Screening crystals that contain cadmium by density

We look for a crystal among 9 crystals that contain cadmium with a density of 6.620 g/cm³, to within 0.060 g/cm³. Each candidate is calculated separately, using vdW-DF3-opt1 in Quantum ESPRESSO. For every candidate, the mean atomic mass is known beforehand and given below.

| candidate | mean atomic mass (u) |
|---|---|
| LiCdAgSiSe4 (I-4) | 71 |
| CdSn4Te5 (I4) | 123 |
| CdSe (P3_221) | 96 |
| InCdAgSiSe4 (I-4) | 85 |
| ZnInCdCuS4 (I-4) | 61 |
| CdSn4S5 (I4) | 75 |
| Cd2HgSe3 (P3m1) | 110 |
| SrCd2O3 (Cmmm) | 60 |
| CdCuAgSiSe4 (I-4) | 78 |

The search is guided by a trend seen in earlier results for crystals that contain cadmium. Those with a higher mean atomic mass mostly also have a higher density.

The first candidate is Cd2HgSe3, and its density comes out as 6.426 g/cm³. The target lies above this result, so the search continues with CdSn4Te5, which has a higher mean atomic mass of 123 u. It yields 6.585 g/cm³. That settles it after two runs: this crystal is the one we were looking for.